Screening crystals that contain bismuth for a target formation energy

We sought, among 13 crystals that contain bismuth, a crystal with a formation energy of -2.0910 eV/atom to within 0.1000 eV/atom. Candidates were calculated one after another with r2SCAN using the unnamed code. As a starting point, the table below lists the volume per atom of each candidate as obtained in earlier calculations.

| candidate | volume per atom (Å³) |
|---|---|
| Li2NbBiO6 (R-3) | 11.172 |
| NaBiS2 (I4_1/amd) | 23.395 |
| Sr3Bi2O8 (R-3m) | 16.884 |
| KZr2BiO6 (C2/m) | 18.285 |
| ScAl2BiO6 (I-42m) | 10.035 |
| NaTi2BiO6 (R3) | 11.752 |
| ZnBi2 (I4/mmm) | 27.850 |
| PtBi2 (Pa-3) | 25.847 |
| Cu3Au3Bi2 (Amm2) | 18.852 |
| ScBiO4 (I-4) | 26.692 |
| BaBiAsO6 (P312) | 15.503 |
| Mg2BiSb3O12 (Cmm2) | 11.577 |
| BaAl2Pb3Bi2O12 (I4mm) | 13.252 |

Among crystals that contain bismuth, a larger volume per atom has mostly been found together with a higher formation energy in earlier results, and the selection of candidates was guided accordingly.

We began with Mg2BiSb3O12, for which the formation energy is -1.8073 eV/atom. To lower the result, we selected a crystal with a smaller volume per atom: ScAl2BiO6, at 10.035 Å³. Its calculation yields -2.7941 eV/atom. A straight line through the two most recent results meets the target at a volume per atom near 11.134 Å³. The nearest remaining candidate, Li2NbBiO6 with 11.172 Å³, gives -2.0371 eV/atom. This crystal thus satisfies the target of -2.0910 eV/atom within the tolerance and is the one sought.